For CuSn4 (Ccce), we look for the biaxial strain in the (001) plane at which the in-plane stress equals 0.235 GPa within a tolerance of 0.050 GPa. The answer is found by running CHGNet 0.3.0 calculations in the chgnet package at several settings. Because runs are possible only at -2, -1, +1 and +2 %, any setting outside this list lies beyond what the data set can address.

A first calculation at -1 % returns -0.260 GPa. The result up to here was too low. Given that more stretching needs more tensile stress, the appropriate next setting was +1 %, and it gave 0.215 GPa. As this lies within the tolerance of the target, the search ended at this point.